Here's the question. At what biaxial strain in the (0001) plane does the volume per atom of GePbB2O6 (R-3) reach 11.293 Å³, within 0.007 Å³? We answer it with PBE calculations in GPAW. Runs are possible at -1.5, -1, -0.5 and 0 %. That's the full list.

First run: 0 %. Result: 11.428 Å³. Our value is too high. Because stretching a crystal usually gives it more volume, the next step is -1 %. It gives 11.341 Å³.

Draw a straight line through the last two runs. It hits the target at about -1.55 %. The nearest setting we can use is -1.5 %. There we get 11.297 Å³. Close enough to 11.293 Å³. We can stop.